## Determination of the thickness of a film with (110) faces at which AgGaS2 (I-42d) reaches a target minimum direct gap

This search determines the thickness of a film with (110) faces that brings the minimum direct gap of AgGaS2 (I-42d) to 1.775 eV, within 0.070 eV. Calculations use PBEsol and are performed in GPAW 26.7.0. Runs are available only at the following settings: 4, 8, 12 and 16 Å.

Starting at 4 Å, the result is 2.799 eV.

The first run used a setting at one end of the available range and gave a value above the target. Only settings on one side remain. The next run uses 8 Å and gives 1.785 eV. This meets the target: at 8 Å the value is 1.785 eV. The search used two runs.